Target: a lattice parameter a of 9.8428 Å for WMoO4 (Cm), within 0.0200 Å, set by pressure. Runs use PET-OMAD-S+D3(BJ) in UPET. Settings other than 0, 1, 2, 3 and 4 GPa are not available.

The first run, at 0 GPa, gives 10.0780 Å.

The value so far is too high. Since pressure usually shortens the lattice parameters, the next setting is 2 GPa, which gives 9.8309 Å.

The target 9.8428 Å is met within the tolerance, which ends the search after two runs.

Exactly 9.8428 Å lies at about 1.90 GPa, by interpolation between runs.